This search looks for the biaxial strain in the (010) plane that gives ZrTiO4 (P2/c) a volume per atom of 12.98 Å³, within 0.02 Å³. All runs use rigid-ion Morse in LAMMPS. The available settings are -1, 0, +1 and +2 %, and no others can be run.

The first run, at +2 %, gives 13.09 Å³. Running +1 % next gives 12.97 Å³. The choice of side comes from the fact that stretching a crystal usually gives it more volume, and the value before it was too high. That lands within the tolerance, so we are done after two runs.